The ionisation energy of films with (11-20) faces that contain tellurium and the search for a prescribed value

The aim is to identify, among 13 films with (11-20) faces that contain tellurium, one with an ionisation energy of 4.671 eV within 0.050 eV. The candidates are calculated one after the other with PBEsol in GPAW.

The mean nearest-neighbour distance of each candidate is known from earlier calculations and is listed in the table below.

```
candidate,crystal structure,film,mean nearest-neighbour distance (Å)
Cd2TeSe(11-20),R3m,4.5 Å,2.61
HgTe(11-20),wurtzite,4.6 Å,2.72
TlBiTeSe(11-20),R3m,6.6 Å,2.83
Zn2TeS(11-20),P3m1,4.0 Å,2.32
ZnCd2Te3(11-20),P3m1,9.0 Å,2.68
GeSn2Te2S(11-20),P3m1,8.4 Å,2.70
Y4TeSeC2(11-20),–,"7 Å, Te at the surface",2.46
GeTe(11-20),R3m,12.5 Å,2.79
SnPbTeS(11-20),R3m,8.6 Å,2.74
Zn2CdTe2Se(11-20),P3m1,8.5 Å,2.53
ZnCd2Te2S(11-20),P3m1,8.6 Å,2.54
Cd2TeS(11-20),R3m,4.4 Å,2.52
Ca2TeSe(11-20),R3m,7.1 Å,2.81
```

The choice is guided by a trend seen in earlier results for films with (11-20) faces that contain tellurium: among them, a larger mean nearest-neighbour distance mostly goes with a lower ionisation energy.

A value of 5.530 eV results for Cd2TeSe(11-20), the first candidate. A crystal with a larger mean nearest-neighbour distance is needed because the last value is too high. The choice falls on TlBiTeSe(11-20) (mean nearest-neighbour distance 2.83 Å), which gives 4.400 eV. From a straight line through the two most recent results, a mean nearest-neighbour distance of about 2.78 Å is expected to meet the target. The next candidate is GeTe(11-20), whose mean nearest-neighbour distance of 2.79 Å comes closest, and the result is 4.684 eV. The target of 4.671 eV is met within the tolerance, and the search among the crystals ends here.